Using PBEsol in VASP, we search for the biaxial strain in the (001) plane at which the maximum zone-centre phonon frequency without LO shift of LiInO (P4/mmm) equals 373.27 cm⁻¹ within 0.40 cm⁻¹. Only the settings -2.25, -1.5, -0.75 and 0 % are available for runs.

We start at 0 % and obtain 368.31 cm⁻¹. Since the first run, at an extreme setting, came out too low, settings on only one side are left. Next: -0.75 %, giving 371.20 cm⁻¹.

A straight line through the last two runs reaches the target at about -1.29 %. The nearest available setting, -1.5 %, gives 373.34 cm⁻¹. The result meets the target of 373.27 cm⁻¹ within tolerance, and the search is complete.